To find a crystal among 8 crystals of three elements with a volume per atom of 24.26 Å³, within 0.40 Å³, the candidates were calculated one by one with PBE+D3(BJ), using VASP.

The table below gives the mean atomic mass of every candidate, which was known beforehand.

```
candidate  structure  mean atomic mass (u)
GaCuS2         P-6m2                    49
Bi7SbTe12        R3m                   156
GaIn5Se6          Cm                    93
AlP2N3         P-6m2                    22
AgAsCl4          P-1                    54
CuTeBr          Fddd                    90
AlB7As8         Fmm2                    44
GaSbCl         P-3m1                    76
```

Previous results for crystals of three elements indicated that the mean atomic mass and the volume per atom mostly rose together, with a higher mean atomic mass usually meaning a larger volume per atom. This informed the selection.

For the first candidate, Bi7SbTe12, the calculation gave a volume per atom of 33.33 Å³. Since the result was too high, the next candidate was chosen with a lower mean atomic mass. This was GaIn5Se6 (93 u), which gave 28.49 Å³. From the last two results, a straight line suggested a mean atomic mass of about 38 u. Among those left, AlB7As8 was nearest at 44 u, and its result was 18.36 Å³. A linear estimate from the last two results put the target near a mean atomic mass of 73 u. The closest remaining candidate was GaSbCl (76 u), which gave 24.53 Å³. With this result the crystal being looked for had been found, after four runs.